The thickness of a film with (111) faces is sought at which the mean nearest-neighbour distance of ScIr3 (Cu3Au type) comes to 2.7114 Å, within 0.0006 Å. The mean nearest-neighbour distance is calculated with PET-MAD-S 1.6 in UPET. Only the settings 4.5, 6.7, 9 and 11.2 Å are available for calculation.

The first run is at 9 Å and gives 2.7132 Å.

The value is too high. One run does not give the direction, so a second run follows at 6.7 Å: 2.7117 Å. The result lies within the tolerance around the target 2.7114 Å. The search stops after two runs.